Among 11 crystals that contain sodium, we looked for a crystal with a band gap on the k-point mesh of 4.10 eV, within 0.10 eV. Each candidate was calculated separately with PBE+U in VASP. A gap below 0.1 eV counts as zero. We started from the formation energy of the candidates, which earlier calculations had already provided, as given below.

```
candidate   structure  formation energy (eV/atom)
NaFeGe3O8         P-1                       −2.04
NaNbNiO4       P4_322                       −2.26
K2Na2Mn3O6        P-1                       −1.79
NaAlFeF6         Imma                       −3.22
Na2CaFeF7        Ima2                       −3.21
NaTm4CrO8        Cmmm                       −3.14
NaVGe3O8          P-1                       −2.17
Na3Ni2F7       I4/mmm                       −2.63
NaLaMn2F8        I422                       −3.45
Na2LiCrF6       Fm-3m                       −3.07
KNaFe2F7         Imm2                       −2.84
```

For crystals that contain sodium, earlier results had shown that the formation energy and the band gap on the k-point mesh mostly moved in opposite directions, with a higher formation energy giving a smaller band gap on the k-point mesh. We relied on this when choosing. The calculation for the first candidate, KNaFe2F7, gave 1.87 eV. That was too low, so a crystal with a lower formation energy came next: NaLaMn2F8, whose formation energy was −3.45 eV/atom. It gave 4.16 eV. With this result close enough to 4.10 eV, the search among the crystals was complete.